Using VASP 6.6.1 with LDA, a series of runs is made to locate the pressure at which the minimum direct gap of AlBN2 (Amm2) matches 2.62 eV to within 0.01 eV. Note on method: the structures were relaxed with rVV10 ahead of, and independently of, the calculations reported here. Calculations can be run only at the following settings: 0, 0.5, 1 and 1.5 GPa.

A first calculation at 0 GPa returns 2.59 eV. The first run was made at one end of the range of settings, and its value came out too low. Only settings on one side of it therefore remain, so 1 GPa was run next, giving 2.65 eV.

Fitting a straight line to the last two results puts the target at roughly 0.50 GPa. The closest setting that can be used is 0.5 GPa, and it gives 2.62 eV. The target is reached to within tolerance, and the search ends.